This search looks for the thickness of a film with (10-10) faces that gives KAgBr2 (P-3m1) a band gap of 3.420 eV, within 0.010 eV. Each run is a calculation with HSE06@PBE in GPAW. The crystal structures were relaxed beforehand with r2SCAN. Runs were possible at a fixed set of values, namely 3.7, 7.3, 11 and 14.7 Å.

The search begins at 14.7 Å, which gives 3.354 eV. The first result, from an end of the range, was too low. All remaining settings lie on one side of it. The next choice is 7.3 Å. That run returns 3.557 eV. The target is caught between 7.3 Å and 14.7 Å. So we run at 11 Å, inside that range. It yields 3.416 eV. This result is close enough to the target of 3.420 eV. The search is over after three runs.